### A crystal with a chosen density of states near the Fermi level among crystals of space group Amm2 that contain phosphorus

The task is to find, among 13 crystals of space group Amm2 that contain phosphorus, a crystal whose density of states near the Fermi level is 0.892 states/eV per atom within 0.020 states/eV per atom. Calculations with PBE in GPAW 26.7.0 treat one candidate after another.

For every candidate, the mean atomic mass is known in advance:

| candidate | mean atomic mass (u) |
|---|---|
| Li2Ta2P3Cl3 | 57.5 |
| AlIn3SbP3 | 73.3 |
| Au4GePbP4 | 119.2 |
| Au4SnPbP4 | 123.8 |
| AlIn3BiP3 | 84.2 |
| Ta2Ag2P3Cl3 | 77.7 |
| Au4SiPbP4 | 114.7 |
| Hf3P2Se2S | 98.4 |
| FeRuP | 62.6 |
| TaNbMo2P4 | 73.7 |
| Cr2PI | 65.5 |
| FeIrP | 93.0 |
| TaRe2Mo2P5 | 90.0 |

The choice of candidate follows a pattern seen earlier for crystals of space group Amm2 that contain phosphorus. Where the mean atomic mass is higher, the density of states near the Fermi level is mostly lower.

The first candidate is Au4SnPbP4, with a density of states near the Fermi level of 0.342 states/eV per atom. The result is below the target. We turn to FeRuP, whose mean atomic mass is lower at 62.6 u, and obtain 0.886 states/eV per atom. With a value this close to the target of 0.892 states/eV per atom, this crystal is the answer, found after two runs.